**Screening crystals that contain chromium for a target mean nearest-neighbour distance**

We screen 11 crystals that contain chromium for a mean nearest-neighbour distance of 2.303 Å, within 0.030 Å, calculating one candidate after another with PET-OMat-S in UPET 0.3.1.

The candidates, with their known mean atomic mass:

```
candidate,structure,mean atomic mass (u)
Cr2MoO9,P-3m1,28.7
CrAl2,P6/mmm,35.3
Mn2Cr,Fmmm,54.0
Zn2CrAu,P4/mmm,94.9
Cr4AlCuS8,F-43m,39.6
TiCrN2,Imma,32.0
TiCr3N4,Pm-3m,32.5
CrRuCN,P-6m2,44.8
Ca3CrReSe7,I4mm,75.9
ScCrC2,P6_3/mmc,30.2
MnCrTl2Cl6,P4/mmm,72.8
```

Among crystals that contain chromium, a higher mean atomic mass has mostly gone with a larger mean nearest-neighbour distance in earlier results. The search uses this as a guide.

Ca3CrReSe7 comes first and gives 2.613 Å.

This is too high, so a crystal with a lower mean atomic mass is next: Mn2Cr, at 54.0 u. It gives 2.429 Å.

A straight line through the last two points meets the target at a mean atomic mass of about 39.0 u, so Cr4AlCuS8 (39.6 u) is next. It gives 2.318 Å.

The result meets the target of 2.303 Å within tolerance, and the search ends with this crystal after three runs.